The pressure is adjusted until the change in volume per atom of TaCo6Mo (P4/mmm) lies within 0.100 % of -2.487 %. Each run uses PBEsol as implemented in GPAW. The available runs cover the settings 2.5, 5, 7.5 and 10 GPa. No other setting can be run.

A first calculation is made at 2.5 GPa. It yields -0.860 %. The first run was made at an extreme setting. Its result was too high. This left only the settings on one side as candidates. The next choice was 5 GPa, which gave -1.685 %.

Drawing a straight line through the last two points places the target near 7.4 GPa. At 7.5 GPa, the nearest setting, the result is -2.471 %. The target was -2.487 %, and this result lies within the tolerance. The search therefore ends.